## Target mean nearest-neighbour distance: a search among crystals of three elements

Goal: find among 13 crystals of three elements one with a mean nearest-neighbour distance of 2.381 Å within 0.030 Å. Candidates are calculated one after another using PET-MAD-S 1.6+D3(BJ) in UPET. Each candidate's mean atomic mass is known in advance:

| candidate | mean atomic mass (u) |
|---|---|
| ScBiN2 (C2/m) | 70.5 |
| Hf3Si3N8 (R3) | 52.3 |
| ZnSnS3 (R3c) | 56.1 |
| Sc2CdS4 (spinel) | 47.2 |
| ScCuS2 (I-42d) | 43.2 |
| Bi4TeSe5 (R3m) | 135.8 |
| Al3As2P (Imm2) | 43.6 |
| Si3Sn3N8 (C2) | 39.5 |
| ZrPtGe (half-Heusler) | 119.6 |
| ZrTiO4 (Pmma) | 33.8 |
| KGe3P3 (Pmc2_1) | 50.0 |
| Sn2Se3S (Pc) | 84.4 |
| Sc2AlN3 (C2/m) | 26.5 |

Known trend for crystals of three elements: mean atomic mass and mean nearest-neighbour distance mostly rise together. The choice of candidates follows this.

Candidate 1 is Sc2CdS4. The calculated mean nearest-neighbour distance is 2.527 Å.

The result is above the target. ZrTiO4 has a lower mean atomic mass (33.8 u) and is tried next. It gives 1.978 Å.

Drawing a straight line through the last two results gives a mean atomic mass of about 43.6 u. Al3As2P, at 43.6 u, is the nearest candidate left. Its result is 2.394 Å.

This crystal fits. The search is complete after three runs.